Tuning the shear modulus of PdSe2 (Pa-3) by share of Pd replaced by Pt

The question is at which share of Pd replaced by Pt the shear modulus of PdSe2 (Pa-3) equals 29.3 GPa, to within 0.6 GPa. It is answered by PBEsol calculations carried out in the unnamed plane-wave code. Runs are available only at the following settings: 25, 50, 75 and 100 %.

Starting at 100 %, the result is 38.1 GPa.

First run: boundary setting, value too high. Consequently only one direction is open. The next run, with 50 %, returns 29.4 GPa. The result agrees with the target of 29.3 GPa within the tolerance. The search is complete after two runs.